This section finds the strain along [001] under uniaxial stress giving C (diamond) a minimum direct gap of 5.09 eV, within 0.03 eV, using LDA calculations in GPAW. The permitted settings are -3, -2, -1 and 0 %. No other values can be requested.

Starting value: 5.63 eV at 0 %. -2 % is run second. The first run used an extreme setting and gave too high a value, which leaves only settings on one side. The value for -2 % is 5.26 eV. Fitting a straight line to the last two results puts the target near -2.9 %. The run at -3 %, the closest available setting, gives 5.07 eV. The result matches 5.09 eV within the tolerance. The search ends after three runs.

The runs described above are listed below in the order in which they were made.

| strain (%) | minimum direct gap (eV) |
|---|---|
| 0 | 5.63 |
| -2 | 5.26 |
| -3 | 5.07 |